### Finding the pressure that gives SrCaPI (Pmm2) the wanted density

Task: find the pressure at which the density of SrCaPI (Pmm2) reaches 3.048 g/cm³, within 0.020 g/cm³. We answer this with PBEsol calculations in the unnamed plane-wave code. Pick the setting from this list: 0, 1.5, 3 and 4.5 GPa. Other values cannot be run.

We start at 0 GPa. The result is 2.873 g/cm³.

With 1.5 GPa we get 3.042 g/cm³. We chose this setting because the last value was too low and pressure raises the density. We are close enough to 3.048 g/cm³ now, so we stop. In total we made two runs.